The question considered here is which of 11 crystals of space group P4/m reaches an elastic constant C12 of 116 GPa to within 7 GPa. Calculations in UPET 0.3.1 with PET-OMAD-S address it, candidate by candidate. Previous calculations have established the volume per atom of each candidate. The table below presents these values.

| candidate | volume per atom (Å³) |
|---|---|
| SrScB4C4 | 10.1 |
| SrZrB4C4 | 10.0 |
| SrTiB4C4 | 9.6 |
| Cs2SnPbI6 | 45.9 |
| Li2TaNbO6 | 11.3 |
| Li2TaSbO6 | 11.3 |
| Li2TaPO6 | 9.5 |
| Cs2GeSnI6 | 42.3 |
| Li2WSnO6 | 11.3 |
| Y4GaPd4Bi | 21.2 |
| Y4InPd4Bi | 21.7 |

As earlier results for crystals of space group P4/m show, those with a larger volume per atom mostly have a lower elastic constant C12, and this relationship informs the order in which candidates are examined. For SrZrB4C4, the first crystal considered, the elastic constant C12 comes out as 186 GPa. Since the result exceeds the target, the next candidate is chosen with a larger volume per atom. This is Y4GaPd4Bi, with a volume per atom of 21.2 Å³, and its calculation yields 68 GPa. This value is too low, so a crystal with a smaller volume per atom is considered next: Li2TaNbO6, whose volume per atom is 11.3 Å³. It gives 112 GPa. The deviation from the target lies within the tolerance. This crystal is accordingly the one sought, found after three runs.